Which of 11 crystals of space group P-6m2 has a mean nearest-neighbour distance of 2.0453 Å, within 0.0200 Å? The mean nearest-neighbour distance is calculated with r2SCAN in VASP 6.6.1, one candidate at a time. Known values of the mean atomic mass for the candidates are as follows.

| candidate | mean atomic mass (u) |
|---|---|
| TiTaSi2 | 71.2 |
| Hf2NbVN4 | 69.6 |
| NbRuMoC | 75.5 |
| TaCrMo2N4 | 60.1 |
| Ta2W3CN4 | 98.1 |
| ScAlN2 | 25.0 |
| MgNi4Ge | 55.3 |
| Ba2Ag2CS | 89.1 |
| RbCaCO3F | 29.2 |
| InNi3Bi | 100.0 |
| Zn2PCl | 49.3 |

Among crystals of space group P-6m2, a higher mean atomic mass has in earlier results mostly gone with a larger mean nearest-neighbour distance. The search makes use of this.

The calculation for TaCrMo2N4, the first candidate, gives a mean nearest-neighbour distance of 2.1341 Å.

Since the result is too high, Zn2PCl is chosen next for its lower mean atomic mass of 49.3 u. The result is 2.4425 Å.

With Zn2PCl, the value moved the wrong way, despite the guide. The mean atomic mass does not account for everything, and further candidates are calculated. Since the result is too high, ScAlN2 is chosen next for its lower mean atomic mass of 25.0 u. The result is 2.0382 Å.

This crystal is the one sought, and the search ends here.